This search covers 10 crystals of three elements. The goal is a band gap of 3.24 eV, within 0.10 eV. Candidates are calculated one at a time with WC in GPAW 26.7.0. The crystal structures were relaxed beforehand with PBEsol. Each candidate comes with a known mean atomic mass. Here are the values.

| candidate | structure | mean atomic mass (u) |
|---|---|---|
| FeCo3S8 | R-3 | 40.76 |
| Y2AsBr3 | P4/mmm | 82.07 |
| AlGaS3 | Cm | 38.58 |
| FeNi2Pt | Pmmm | 92.08 |
| PbZrO3 | cubic perovskite | 69.28 |
| VMnP2 | P-3m1 | 41.96 |
| AlI3O9 | P6_3 | 42.44 |
| Si3Ge3N8 | Pm | 29.59 |
| CoCuAg2 | Pmm2 | 84.55 |
| NbGaF8 | Cmmm | 31.46 |

Earlier results for crystals of three elements show a trend. Those with a higher mean atomic mass mostly have a smaller band gap. We use this to choose the next candidate.

We start with AlGaS3. The result is 1.26 eV. The result is below the target. The next candidate should have a lower mean atomic mass. We take Si3Ge3N8, whose mean atomic mass is 29.59 u. It gives 3.28 eV. With 3.28 eV, Si3Ge3N8 hits the target. The search ends after two runs.